Goal: the biaxial strain in the (001) plane that brings the volume per atom of AlAgTe2 (I-42d) to 31.751 Å³, within 0.030 Å³. Each run is a calculation with PBE in VASP. The calculations can be set up at -0.8, 0, +0.8 and +1.6 %, and at no other settings.

The run at 0 % comes out at 31.429 Å³. So far the result is too low. It is known that stretching a crystal usually gives it more volume. That points to +0.8 % as the next setting, and it gives 31.600 Å³. The straight line through the two latest points crosses the target at roughly +1.51 %. At +1.6 %, the nearest setting, the value is 31.761 Å³. This lies within the tolerance of the target, so the search ends here.